**Share of Cl replaced by Br as a means to set the maximum zone-centre vibration frequency of AgCl (rock salt)**

PBEsol calculations with VASP locate the share of Cl replaced by Br giving AgCl (rock salt) a maximum zone-centre vibration frequency of 145.04 cm⁻¹ (tolerance 3.00 cm⁻¹). Calculations are available only at 0, 25, 50, 75 and 100 %.

Starting at 25 % gives 173.25 cm⁻¹.
This is too high, and one run does not show the direction, so a second run follows at 0 %. It gives 192.12 cm⁻¹.
The direction was wrong. On the opposite side, at 75 %, the result is 145.54 cm⁻¹.
This satisfies the tolerance, and the search is complete after three runs.